# Selection by mean nearest-neighbour distance among crystals that contain tin

This entry records a search among 15 crystals that contain tin for one with a mean nearest-neighbour distance of 2.544 Å, to within 0.040 Å. Candidates are calculated one after another using SevenNet-l3i5 in SevenNet 0.13.0.

The candidates and their known values of the mean atomic mass are listed below.

| candidate | mean atomic mass (u) |
|---|---|
| Cd4SiSnO8 (F-43m) | 52 |
| Ni6HgSn (R-3m) | 84 |
| Sn2SeS (P4/mmm) | 87 |
| NiCu2PdSn4 (P-3m1) | 96 |
| CoCu2Sn (Heusler) | 76 |
| Rb2Sn2O5 (P4/mmm) | 54 |
| LiRuSn4 (I4/mcm) | 97 |
| Co3Sn2S2 (R-3m) | 68 |
| Si3SnO8 (P2/m) | 28 |
| MgZn4SnO6 (Cm) | 42 |
| Co2Ni2GeSn (P3m1) | 71 |
| InSn (C2/m) | 117 |
| ZrHf4SnO12 (I222) | 62 |
| Mg2Ge3Sn3O8 (Pm) | 47 |
| Ni2CuSn3 (R-3c) | 90 |

For crystals that contain tin, previous results indicate that the mean nearest-neighbour distance is mostly larger when the mean atomic mass is higher. This is used to order the candidates.

First, NiCu2PdSn4 was calculated, giving 2.607 Å.

As the value is too high, the search moved to a lower mean atomic mass, choosing Ni2CuSn3 (90 u). The calculation gave 2.536 Å.

This identifies the crystal in question, and no further candidates were examined.